This search looks for the strain along [001] under uniaxial stress at which the maximum zone-centre phonon frequency without LO shift of WO3 (ReO3 type) equals 618.91 cm⁻¹ within 4.00 cm⁻¹. Each run is a PBE calculation in GPAW. Runs are possible at -2, -1, 0, +1 and +2 %, and at no settings outside this list.

I start at 0 %, which gives 549.23 cm⁻¹. The value is below the target. With a single run I cannot tell which direction raises it, so I try -1 % next and get 581.11 cm⁻¹. A straight line through the last two runs reaches the target at about -2.2 %. The nearest available setting is -2 %, which gives 617.50 cm⁻¹. The search is complete after three runs, as the result falls within the tolerance.